I wanted to find the biaxial strain in the (0001) plane at which the volume per atom of Si3N4 (P6_3/m) reaches 10.53 Å³, within 0.02 Å³, using PBEsol+D3(BJ) calculations in SIESTA. In this setup, runs are possible only at -1, -0.5, 0, +0.5 and +1 %.

The first run, at 0 %, gave 10.42 Å³. At this point the result is too low. I know that stretching a crystal usually gives it more volume, so the next setting to try is +0.5 %. It gave 10.50 Å³.

The value moved the right way, but not enough. The next run, at +1 %, gave 10.58 Å³. I found no setting that gives 10.53 Å³ within the tolerance. The settings +0.5 % and +1 % are adjacent, and their results lie on either side of the target without reaching it. Of the two, +0.5 % comes closest with 10.50 Å³. Interpolating linearly, the target would be reached at about +0.69 %.